Screening of crystals of space group R-3m for a given longitudinal speed of sound

This report covers a search among 10 crystals of space group R-3m for a longitudinal speed of sound of 4.472 km/s within 0.300 km/s. Each candidate is calculated separately with PBEsol in VASP.

The candidates and their mean nearest-neighbour distances, as obtained in earlier calculations, are listed here.

| candidate | mean nearest-neighbour distance (Å) |
|---|---|
| Y2ScAlN4 | 2.257 |
| SiC | 1.751 |
| CsLuS2 | 2.873 |
| NbAlC2 | 2.172 |
| Ti2CO | 2.111 |
| Al2CO | 1.954 |
| Sb | 2.931 |
| AgBiTe2 | 2.998 |
| RbYF4 | 2.308 |
| NaSbS2 | 2.786 |

Guiding rule, from earlier results for crystals of space group R-3m: the mean nearest-neighbour distance and the longitudinal speed of sound mostly move in opposite directions, so a larger mean nearest-neighbour distance points to a lower longitudinal speed of sound. The first candidate is CsLuS2. Its longitudinal speed of sound comes out as 3.896 km/s. The result is too low. NaSbS2, with a smaller mean nearest-neighbour distance (2.786 Å), follows and gives 4.652 km/s. That matches the target of 4.472 km/s, so this crystal is the one sought. The search is complete after two runs.